## Target volume per atom of ZrZnAgC2 (I-4m2): scan over biaxial strain in the (001) plane

The volume per atom of ZrZnAgC2 (I-4m2) was to be brought to 17.808 Å³, within 0.020 Å³, by choice of the biaxial strain in the (001) plane. The runs used PET-OMAD-S in UPET. Only the settings -2.4, -1.6, -0.8 and 0 % were available for the runs.

The run at 0 % came first and gave 18.309 Å³. The value so far was too high. Since stretching a crystal usually gives it more volume, the next run used −1.6 %, which gave 17.983 Å³. From the last two runs, a linear estimate pointed to about −2.46 %. At −2.4 %, the nearest setting available, the result was 17.820 Å³. With this the target was reached within the tolerance. The search took three runs in total.